**Choosing among crystals with the cubic perovskite structure by volume per atom**

This example searches among 10 crystals with the cubic perovskite structure. The goal is a volume per atom of 36.332 Å³, within 1.000 Å³. Each run calculates one candidate with MACE-MPA-0 in MACE. Each candidate comes with a known mean atomic mass, shown in the table.

| candidate | mean atomic mass (u) |
|---|---|
| CdPbO3 | 73.52 |
| ZrGeO3 | 42.37 |
| PbZrO3 | 69.28 |
| LuAlO3 | 49.99 |
| AlSbO3 | 39.35 |
| SrGeO3 | 41.65 |
| CsCdI3 | 125.20 |
| BaBiO3 | 78.86 |
| BaTaO3 | 73.26 |
| CsCdBr3 | 97.01 |

Among crystals with the cubic perovskite structure, a higher mean atomic mass mostly goes with a larger volume per atom. This is known from earlier results, and it guides our choice. The first candidate is PbZrO3. Its volume per atom comes out as 14.893 Å³. We are too low. A crystal with a higher mean atomic mass should help. CsCdBr3 has 97.01 u and gives 35.973 Å³. So this is the crystal we wanted. The search took two runs.